**Finding the strain along [100] under uniaxial stress at which Y2TaNbO8 (C2) reaches a set density**

Goal: the strain along [100] under uniaxial stress at which the density of Y2TaNbO8 (C2) reaches 6.26 g/cm³, within 0.01 g/cm³. Calculations use MACE-MPA-0 in MACE. The available settings are -2.4, -1.2, 0, +1.2 and +2.4 %. No others can be run.

At 0 %, the first calculation gives 6.29 g/cm³.

The result is too high. From physics, stretching a crystal usually lowers its density. That points to +2.4 % as the next setting. +2.4 % gives 6.23 g/cm³.

By a straight line through the last two results, the target lies near +1.2 %. +1.2 % is the closest setting available. It yields 6.26 g/cm³.

The target was 6.26 g/cm³. This result is within the tolerance. No further runs are needed.

Below is the full list of runs, kept in the order they were made.

| strain (%) | density (g/cm³) |
|---|---|
| 0 | 6.29 |
| 2.4 | 6.23 |
| 1.2 | 6.26 |